Matching a required band gap within a set of crystals that contain selenium

One candidate at a time, PBEsol calculations in GPAW 26.7.0 give the band gap of 9 crystals that contain selenium, until one reaches 2.86 eV within 0.08 eV.

Values of the formation energy, known from earlier calculations, are available for every candidate:

```
candidate    structure  formation energy (eV/atom)
LiAlSe2          I-42d                     −1.0513
Ni3SeS              P3                     −0.3738
Cd3TeSeS          Pmm2                     −0.5095
Ir3Te2Se4           Cm                     −0.3403
HfSn3Se8          Cmmm                     −0.3517
MgHgSnSe2S2         C2                     −0.5686
MgHgSe2            R3m                     −0.7125
Zn3Be3Se5S        P3m1                     −0.7278
Fe4TeSeS2        P-6m2                     −0.1520
```

The choice of candidate follows a trend from earlier results for crystals that contain selenium: where the formation energy is higher, the band gap is mostly smaller. The first candidate is HfSn3Se8, with a band gap of 0.00 eV. To raise the result, the search moves to a lower formation energy, choosing LiAlSe2 (−1.0513 eV/atom). Its result is 2.91 eV. This crystal is the one that was looked for, and the search ends after two runs.